### Selecting one of the crystals of space group P3_121 that contain oxygen by its minimum direct gap

The aim is to find, among 10 crystals of space group P3_121 that contain oxygen, one with a minimum direct gap of 6.070 eV ± 0.200 eV. Candidates are calculated one by one with GLLB-SC in GPAW 26.7.0. The geometries used here come from a prior PBEsol relaxation. We already have the mean atomic mass for every candidate, as follows.

\begin{tabular}{lr}
\hline
candidate & mean atomic mass (u) \\
\hline
TiO2 & 26.6 \\
HfO2 & 70.2 \\
Ga2O3 & 37.5 \\
B2O3 & 13.9 \\
Al2O3 & 20.4 \\
SiO2 & 20.0 \\
AlPO4 & 20.3 \\
SrLi2SiO4 & 24.2 \\
GeO2 & 34.9 \\
SnO2 & 50.2 \\
\hline
\end{tabular}

Earlier results for crystals of space group P3_121 that contain oxygen show that those with a higher mean atomic mass mostly have a smaller minimum direct gap. This guides the choice. Al2O3 is calculated first. The minimum direct gap is 7.191 eV. The result exceeds the target. We move to TiO2, with a higher mean atomic mass of 26.6 u, and get 5.947 eV. This crystal is the one that was looked for.